Target: a maximum zone-centre phonon frequency without LO shift of 562 cm⁻¹, within 20 cm⁻¹. Candidates: 12 crystals that contain copper. Method: MACE-MPA-0 in MACE 0.3.16, one calculation at a time. We start from known values. Earlier calculations give the following mean nearest-neighbour distance for the candidates:

| candidate | mean nearest-neighbour distance (Å) |
|---|---|
| NiCuPt (P3m1) | 2.55 |
| MgGaCu2 (I-4m2) | 2.70 |
| Cu2Ag3PdSn2 (R3m) | 2.80 |
| LiYCu4 (F-43m) | 2.67 |
| Ti2AlCuO6 (R3) | 1.91 |
| Ni2CuRu (R3m) | 2.52 |
| YInCu2O4 (C2/m) | 1.95 |
| InCuSn2 (P-6m2) | 2.79 |
| Mg2Cu2SiGeO8 (Imm2) | 1.82 |
| CuGeBiSe (R3m) | 2.53 |
| NiCuAuSn (Pmn2_1) | 2.69 |
| FeCuSn2O6 (R3) | 2.07 |

Among crystals that contain copper, earlier results link the two properties. When the mean nearest-neighbour distance is larger, the maximum zone-centre phonon frequency without LO shift is mostly lower. The choice follows this.

The search begins with InCuSn2, whose maximum zone-centre phonon frequency without LO shift is 151 cm⁻¹.

The result is below the target. So the next pick is FeCuSn2O6, with a smaller mean nearest-neighbour distance of 2.07 Å. It gives 575 cm⁻¹.

That is close enough to 562 cm⁻¹. This crystal is the answer.